Search for Hf3CN2 (P-3m1): at what share of N replaced by B is the distance to the site's neighbours equal to 2.2854 Å, within 0.0010 Å? Each run is a PET-OMAD-S calculation in UPET. Runs are available only at 0, 5.56, 12.5 and 25 %.

Starting at 0 % gives 2.2764 Å. First run: extreme setting, value too low. Remaining settings lie on one side. Run at 5.56 % gives 2.2813 Å. The last two runs, joined by a straight line, point to about 10.2 %. The closest available setting is 12.5 %, which gives 2.2878 Å. No available setting hits 2.2854 Å. Between 5.56 % and 12.5 % the result crosses the target, but both ends fall outside the tolerance. Nearest: 12.5 %, 2.2878 Å. Straight-line estimate: about 9.9 %.